**Search over pressure for a target minimum direct gap of Al2GaN3 (P4/nmm)**

A search was made for the pressure that brought the minimum direct gap of Al2GaN3 (P4/nmm) to 2.856 eV, within 0.030 eV, using calculations with LDA in FLEUR MaX-R8.1. The calculations used structures that had previously been relaxed with r2SCAN. The calculations were restricted to 0, 5, 10 and 20 GPa, and no other settings were available.

The initial setting was 0 GPa, for which 2.311 eV was obtained.

Since the first run already lay at an end of the range and fell below the target, the remaining choices lay on a single side. The search moved to 10 GPa, where the result was 2.596 eV.

The last two results, joined by a straight line, pointed to roughly 19.1 GPa. Since 20 GPa was the nearest available setting, the run was made there, giving 2.853 eV.

The search was completed at 20 GPa, where the value of 2.853 eV met the target.